## Finding the strain along [111] under uniaxial stress that gives K2SeBr6 (Fm-3m) a chosen volume per atom

For K2SeBr6 (Fm-3m), we search for the strain along [111] under uniaxial stress that gives a volume per atom of 32.55 Å³ within 0.03 Å³. The calculations use MACE-MPA-0+D3(BJ) in MACE. The available settings are -2, -1, 0, +1 and +2 %, and no others.

The first run, at 0 %, gives 32.19 Å³.

The current result is too low. It is known that stretching a crystal usually gives it more volume. The search accordingly steps to +2 %, where the value becomes 32.55 Å³.

This lies within the tolerance of the target, so the search ends.